The aim is to find, among 12 crystals that contain arsenic, one with a mean nearest-neighbour distance of 2.6064 Å to within 0.0100 Å. Each candidate is calculated in turn with MACE-MPA-0+D3(BJ) in MACE. The table below lists the mean atomic mass of each candidate, which is already known:

```
candidate      structure  mean atomic mass (u)
Al3BAs4               Pm                  48.9
In3SbAs2          Cmc2_1                 102.7
Al6Sb4AsP           C222                  62.9
AlGa5As6            C222                  68.8
B6As5N              P31m                  37.8
HfTiAs2Br2            Pm                  89.3
Ga5AsP4              R3m                  54.7
In4As3P             Pmm2                  89.4
Al3Ga2InAs2P4         P1                  50.7
In3TlCdAs4Se         R3m                 104.0
Y4AsClO4            P2/m                  53.0
Ga2InAs2P           Imm2                  72.5
```

The choice is guided by earlier results for crystals that contain arsenic: where the mean atomic mass is higher, the mean nearest-neighbour distance is mostly larger as well. We begin with Al3BAs4, which gives 2.2806 Å. Since the value is below the target, we turn to HfTiAs2Br2, with a higher mean atomic mass of 89.3 u. It returns 2.6081 Å. That meets the target of 2.6064 Å within the tolerance. The search ends here, after two runs.